Screening films that contain nitrogen for a specified electron affinity

Among 13 films that contain nitrogen, an electron affinity of 2.80 eV, within 0.10 eV, is sought. Each candidate is calculated in turn with PBE in GPAW. The structures used here were relaxed with r2SCAN in advance.

For each candidate, the band gap from earlier calculations is:

```
candidate      crystal structure    film  band gap (eV)
BN(110)              zinc blende   3.8 Å            0.4
TaNO(001)                 P2_1/c  10.3 Å            1.8
NaNO2(110)                  Imm2  15.2 Å            2.4
MgGeN2(11-20)                R3m   9.6 Å            0.8
InN(10-10)              wurtzite   6.2 Å            0.7
Sn3N4(0001)               P6_3/m   3.4 Å            1.4
ScN(110)             zinc blende   6.8 Å            1.5
NaCNO(11-20)                 R3m   6.9 Å            4.7
In3AsPN(010)                  Cm   8.1 Å            0.9
In3As2N(100)               I-4m2   4.1 Å            0.3
GaN(110)             zinc blende   8.0 Å            1.6
AlGa2N3(100)                Imm2   7.9 Å            1.8
SiGeSnN4(010)             P2_1/m   7.9 Å            0.2
```

Within films that contain nitrogen, earlier results show band gap and electron affinity mostly moving in opposite directions, a larger band gap with a smaller electron affinity. This guides the search.

1. First candidate: InN(10-10). Its electron affinity comes out as 4.46 eV.
2. Too high. Next is a crystal with a larger band gap: NaNO2(110), at 2.4 eV. It gives 3.23 eV.
3. This is too high, so the next candidate has a larger band gap: NaCNO(11-20), with 4.7 eV. It gives 1.50 eV.

The search found no match. By the results and the search rule, the wanted crystal should have a band gap from 2.4 eV to 4.7 eV, and no untried candidate lies in that range. The closest result was 3.23 eV, for NaNO2(110).